**Zirconium vacancies screened for a given defect formation energy**

This search went through 12 zirconium vacancies to find one with a defect formation energy of 6.931 eV, within 0.100 eV, with the defect formation energy obtained for each candidate in turn from PBE+D3(BJ) calculations in VASP.

Before the search began, we collected the maximum shift of a host atom of each candidate from earlier calculations, as shown in the table.

```
candidate	crystal structure	defect	max. shift of a host atom (Å)
ZrHf2SeS5	P3m1	Zr vacancy, cell of 35 atoms	0.856
ZrHfSe4	P-3m1	Zr vacancy, cell of 35 atoms	0.143
ZrHfSe2S2	P3m1	Zr vacancy, cell of 23 atoms	1.123
ZrMoS4	Pmma	Zr vacancy, cell of 23 atoms	0.604
Zr2SeS3	P-3m1	Zr vacancy (site 2 of 3), cell of 35 atoms	1.044
ZrSnSe2S2	Pm	Zr vacancy, cell of 23 atoms	0.785
ZrTiSe2S2	P-3m1	Zr vacancy, cell of 23 atoms	0.033
Zr2Pt3Se7S3	P3m1	Zr vacancy (next to 6 Se), cell of 44 atoms	0.279
ZrS2	CdI2 type	Zr vacancy, cell of 26 atoms	0.981
ZrHfSe3S	P3m1	Zr vacancy, cell of 23 atoms	1.105
ZrTiS4	P-3m1	Zr vacancy, cell of 23 atoms	0.047
ZrSe2	CdI2 type	Zr vacancy, cell of 26 atoms	1.046
```

Earlier results for zirconium vacancies showed that those with a larger maximum shift of a host atom mostly had a lower defect formation energy, and this guided the choice of candidates.

First, the Zr vacancy in ZrHfSe3S was calculated, giving a defect formation energy of 6.500 eV.

Since the value was too low, the next candidate had a smaller maximum shift of a host atom. This was the Zr vacancy in ZrS2, with a maximum shift of a host atom of 0.981 Å, and it gave 1.973 eV.

Against expectation from the rule of thumb, the value for the Zr vacancy in ZrS2 moved away from the target, so other factors besides maximum shift of a host atom played a part. The search was continued. Since the value was too low, the next candidate had a smaller maximum shift of a host atom. This was the Zr vacancy in ZrTiSe2S2, with a maximum shift of a host atom of 0.033 Å, and it gave 8.763 eV.

The last two results, joined by a straight line, suggested a maximum shift of a host atom of about 0.289 Å. The next run was therefore for the Zr vacancy in Zr2Pt3Se7S3, at 0.279 Å, and gave 6.948 eV.

This was the crystal we had been looking for, and the search ended there.